Among 8 crystals of space group P-43m, a crystal with an effective electron mass of 0.203 mₑ is sought, within a tolerance of 0.010 mₑ. Each candidate is calculated in turn, with MS2 in GPAW. Structural relaxation was carried out separately, with PBEsol, before the present calculations. Earlier calculations provide the band gap for every candidate, as given in the following table.

| candidate | band gap (eV) |
|---|---|
| Na2Cd3Se4 | 1.3 |
| CaZn3O4 | 1.5 |
| Si3SnC4 | 1.9 |
| AlB3N4 | 4.0 |
| AlIn3N4 | 0.5 |
| MgZn3O4 | 1.3 |
| Ga3AlN4 | 2.5 |
| Na2Cd3Te4 | 1.3 |

Previous results for crystals of space group P-43m point to a common tendency, namely that a larger band gap mostly accompanies a larger effective electron mass. This informs the choice.

The search began with AlB3N4. Its effective electron mass came out as 0.397 mₑ.

Too high. Following the rule of thumb, Ga3AlN4 was chosen next for its smaller band gap of 2.5 eV, and it gave 0.199 mₑ.

This identifies the crystal in question, and no further candidates were examined.